# Finding the pressure that gives NaF (rock salt) a chosen entropy at 298 K

We look for the pressure that brings the entropy at 298 K of NaF (rock salt) to 22.5 J/(K·mol of atoms) within 0.2 J/(K·mol of atoms), using PBEsol in VASP. Only 0, 1.5, 3, 4.5 and 6 GPa are available as settings for the runs.

We begin with 0 GPa. The result is 25.7 J/(K·mol of atoms). We start at the end of the available settings, and the value comes out too high. The remaining settings all lie on one side, so we take 1.5 GPa next and find 24.7 J/(K·mol of atoms). A linear estimate puts the target at about 4.8 GPa. The closest available setting is 4.5 GPa, which yields 23.1 J/(K·mol of atoms). Through the last two results, a straight line hits the target near 5.6 GPa. At 6 GPa, the nearest setting we can use, we get 22.5 J/(K·mol of atoms). That is close enough to the target 22.5 J/(K·mol of atoms), and the search ends. It takes four runs in total.